### Reaching a target band gap in Ga3AlAs4 (P-43m) through the share of Ga replaced by In

The task is to find the share of Ga replaced by In that gives Ga3AlAs4 (P-43m) a band gap of 0.182 eV within 0.020 eV. Each run is a PBEsol+D3(BJ) calculation in Quantum ESPRESSO. The crystal structures were relaxed with r2SCAN beforehand, and these calculations use those geometries. Runs are restricted to the following settings: 0, 33.3, 66.7 and 100 %.

The first run, at 0 %, gives 0.730 eV. The first result, taken at the outermost setting, exceeded the target. The search can only move one way from there, so 66.7 % followed, giving 0.191 eV. That result is within the tolerance of the target, which ends the search.